Our target is a volume per atom of 21.358 Å³ for GaInSbN (Pmc2_1), with a tolerance of 0.020 Å³. The quantity to vary is the strain along [001] under uniaxial stress. Calculations are done with r2SCAN in VASP. The allowed settings are -2, -1, 0, +1 and +2 %, and no others.

We begin at 0 %. The result is 21.275 Å³.

Physics helps here: stretching a crystal usually gives it more volume. The current value is too low. So we move to +1 %. Its result is 21.357 Å³. The value matches the target within the tolerance. The search is complete after two runs.